For 11 crystals that contain silicon, the question is which one has a mean nearest-neighbour distance of 1.6643 Å within 0.0200 Å. Runs use MACE-MPA-0 with MACE, one crystal at a time.

Known values of mean atomic mass for all candidates:

\begin{tabular}{lr}
\hline
candidate & mean atomic mass (u) \\
\hline
Pd2Pt2Si3Ge (Pm) & 94.99 \\
Co3PdSi3Ge (Pm) & 55.01 \\
TiNiSiGe (Pm) & 51.82 \\
Hf2SiSnO8 (P-1) & 52.65 \\
Fe3Ni6Si2Ge (P-3m1) & 54.04 \\
SiGeS4 (P2\_1) & 38.16 \\
Si3CO8 (C2/m) & 18.69 \\
CoRu3Si2Ge2 (Pm) & 70.45 \\
Si3GeC4 (Pm-3m) & 25.62 \\
HfSiSnC (Pmm2) & 84.32 \\
Co8SiGe3 (Pmm2) & 59.79 \\
\hline
\end{tabular}

Earlier results for crystals that contain silicon show that those with a higher mean atomic mass mostly have a larger mean nearest-neighbour distance. This trend guides the choice of candidates, and it applies only to crystals that contain silicon. The first candidate is Si3GeC4, with a mean nearest-neighbour distance of 2.0939 Å. The next candidate, Si3CO8, has a lower mean atomic mass of 18.69 u and gives 1.6523 Å. This crystal is the one that was looked for. No further candidates are checked.